Runs with PBEsol in PySCF 2.15.1 are used to find the thickness of a film with (110) faces that brings the ionisation energy of BaTe (rock salt) to 3.429 eV, within 0.004 eV. Calculations are available only at 4.9, 9.8, 14.8 and 19.7 Å.

At 9.8 Å, the first run gives 3.520 eV. A second run is needed to find the direction, as the value is too high. At 19.7 Å it gives 3.419 eV. Between 9.8 Å and 19.7 Å the target must be crossed, so 14.8 Å comes next. It gives 3.429 eV. This is within the tolerance, so the search ends after three runs.